It is to be found which of 12 crystals that contain germanium reaches a Young's modulus of 89.6 GPa to within 6.0 GPa. For this, SevenNet-0 calculations in SevenNet are run on one candidate at a time.

Values of formation energy from earlier calculations are given below for each candidate.

```
candidate                  formation energy (eV/atom)
TiGeO3 (cubic perovskite)                       -1.97
Hf2GeSnO8 (Pmmm)                                -2.58
Si5GeSn2 (P-42m)                                 0.10
TaW3Si7Ge (Imm2)                                -0.36
Zr3WSi2Ge2 (Pm)                                 -0.62
Si3Ge2SnN8 (C2)                                 -0.44
ZnGe2O5 (P-1)                                   -1.59
Nb4Co7Ge6 (Im-3m)                               -0.40
HfSi2GeO8 (C2/m)                                -2.51
Ni8Si3Ge5 (Pm)                                  -0.37
MgGe2O5 (Cmcm)                                  -1.93
GeSn4C3 (P-43m)                                  0.79
```

Earlier results for crystals that contain germanium show that those with a higher formation energy mostly have a lower Young's modulus. This trend is used to guide the choice of candidates. A first calculation was made for Nb4Co7Ge6, giving 164.9 GPa. Since the result was too high, GeSn4C3 was chosen next for its higher formation energy of 0.79 eV/atom. A value of 93.6 GPa was obtained. The target of 89.6 GPa is met by this crystal, so the search is ended here.